We seek the biaxial strain in the (0001) plane at which RbMgF3 (P6_3/mmc) has a minimum direct gap of 6.52 eV, to within 0.02 eV. The answer comes from PBEsol calculations run in SIESTA. The accessible settings are limited to -1.2, 0, +1.2 and +2.4 %.

The first setting tried is 0 %. It gives 6.80 eV.
This value is too high. One run does not show which way to move, so a second run is made at -1.2 %. It gives 6.92 eV.
A straight line through the last two runs reaches the target at about +2.8 %. The nearest available setting is +2.4 %, which gives 6.53 eV.
With this value the target is reached within the tolerance. The search is complete.